At which biaxial strain in the (0001) plane does WP (WC type) have a mean nearest-neighbour distance of 2.429 Å? Tolerance 0.002 Å. Runs use PBEsol in VASP. We can compute at -3, -1.5, 0, +1.5 and +3 % and at no other settings.

First calculation at 0 % gives 2.448 Å. Value too high at this point. Stretching a crystal usually moves its atoms apart, so we try −1.5 % next. The run gives 2.438 Å. A line through the last two points hits the target near −2.9 %. Closest option is −3 %. Got 2.430 Å. This meets the target of 2.429 Å. Done after three runs.

All runs so far, in the order they were made:

| strain (%) | mean nearest-neighbour distance (Å) |
|---|---|
| 0 | 2.448 |
| −1.5 | 2.438 |
| −3 | 2.430 |